CoCu3Pt3 (Imm2): finding the biaxial strain in the (001) plane that gives the wanted volume per atom

Here we look for a biaxial strain in the (001) plane that brings the volume per atom of CoCu3Pt3 (Imm2) to 13.052 Å³. The tolerance is 0.010 Å³. The runs use PBEsol in VASP 6.6.1. Only a fixed set of settings can be run: 0, +0.75, +1.5 and +2.25 %.

We start at +1.5 %. The result is 13.225 Å³. With the value too high, we look to what we know: stretching a crystal usually gives it more volume. This points to +0.75 %, which gives 13.132 Å³. A straight line through the last two runs reaches the target at about +0.10 %. The nearest available setting is 0 %. It gives 13.046 Å³. That is within the tolerance, so the search stops here.